My question here is simple: what biaxial strain in the (110) plane brings the volume per atom of Hf2SiGeO8 (I-4) to 10.172 Å³, give or take 0.030 Å³? To find out, I ran PBEsol calculations in VASP 6.6.1. The settings available to me were limited to -2.4, -1.2, 0, +1.2 and +2.4 %.

My first run, at 0 %, gives 9.902 Å³. So far the value was too low. It is well established that stretching a crystal usually gives it more volume, so the next setting to try was +1.2 %, and it gave 10.044 Å³. A straight line through the last two runs reaches the target at about +2.3 %. The nearest setting available is +2.4 %, and it gives 10.192 Å³. This is within the tolerance, so the search is over.